Finding the strain along [110] under uniaxial stress that gives Ti (fcc) a chosen volume per atom

Our task is to find the strain along [110] under uniaxial stress for which the volume per atom of Ti (fcc) comes to 17.354 Å³, allowing a deviation of 0.009 Å³. The calculations are done with PET-OMat-S in UPET. Only a fixed set of settings is available for the runs, namely -0.8, 0, +0.8 and +1.6 %.

The first run, at 0 %, gives 17.232 Å³. The result so far is too low. Since stretching a crystal usually gives it more volume, the next setting should lie on the side that corrects this, so we ran +0.8 %, which gave 17.294 Å³. From a linear estimate based on the last two runs, about +1.57 % should reach the target. The closest setting available is +1.6 %, giving 17.359 Å³. This meets the target within the tolerance, and the search stops here. All together, three runs were made.